**A target minimum direct gap sought within crystals that contain selenium**

From a set of 12 crystals that contain selenium, a crystal with a minimum direct gap of 0.983 eV (tolerance 0.060 eV) is sought. The calculations are carried out with HSE06 in VASP, for one candidate at a time. All structures used here were previously relaxed with PBE.

The following table lists the candidates together with their mean atomic mass, which is already known.

| candidate | structure | mean atomic mass (u) |
|---|---|---|
| ZnSnSeC | I2_12_12_1 | 69 |
| Sc2GeTe2Se2 | Imm2 | 82 |
| Sc2SeO2 | I4/mmm | 40 |
| ScSb3Te3Se3 | Cm | 103 |
| MgCdSeS | Pmm2 | 62 |
| Pb5Te4Se | C2/m | 163 |
| Ge5Te3SeS | Cm | 86 |
| Pb3TeSeS | P3m1 | 143 |
| BeCdSeS | P3m1 | 58 |
| BaMgTeSe | R3m | 92 |
| Mg4TeSe3 | R3m | 58 |
| ZnCd3Se2S2 | P3m1 | 78 |

Previous results for crystals that contain selenium suggest that the minimum direct gap is mostly smaller when the mean atomic mass is higher, and the candidates are chosen accordingly. The initial calculation, for ZnCd3Se2S2, returns 1.734 eV. That is too high, so the next candidate has a higher mean atomic mass: ScSb3Te3Se3, at 103 u. It gives 1.246 eV. Too high, so Pb3TeSeS is tried next, with a higher mean atomic mass of 143 u. Its result is 1.033 eV. This crystal therefore meets the target of 0.983 eV within the tolerance and is the one sought.